Search for a chosen volume per atom among crystals of three elements

A volume per atom of 12.372 Å³, within 0.500 Å³, is sought among 11 crystals of three elements. Candidates are calculated one after another with PBEsol in GPAW.

The mean atomic mass is already available for each candidate. It is shown in the table.

```
candidate,mean atomic mass (u)
Cd3SiS (P3m1),79.47
GeTeO4 (Cmmm),44.04
BaNaBi (P-62m),123.10
Zr3Hf4Sn (Pmm2),138.29
ZrCo7Si8 (Pmmm),45.53
Al2NiRu (P4/mmm),53.43
PdSiAs (half-Heusler),69.81
AlFeCo2 (Heusler),50.17
ZnRu2Sn (P4/mmm),96.56
Mg3ZnSe4 (Cm),56.77
TiTaSi2 (Cmmm),71.25
```

Among crystals of three elements, a higher mean atomic mass mostly goes with a larger volume per atom, according to earlier results. The search made use of this.

1. The search starts with ZnRu2Sn. The result is 14.678 Å³.
2. The value is too high. The search moves to a lower mean atomic mass. Cd3SiS, with 79.47 u, gives 20.664 Å³.
3. The result for Cd3SiS moved away from the target. This goes against the rule of thumb. The mean atomic mass is not all that counts. The search continues. Since the result is too high, the next choice is ZrCo7Si8, with a lower mean atomic mass of 45.53 u. The calculation gives 11.503 Å³.
4. A straight line through the last two results puts the target at a mean atomic mass of about 48.75 u. Of the remaining candidates, AlFeCo2 comes nearest, with 50.17 u. It gives 11.226 Å³.
5. The result for AlFeCo2 goes against the rule of thumb. It lies further from the target. Factors other than the mean atomic mass matter as well. The search goes on. Since the value falls short of the target, we pick Al2NiRu, with a higher mean atomic mass of 53.43 u. Its result is 12.579 Å³.

The crystal meets the condition. The search took five runs.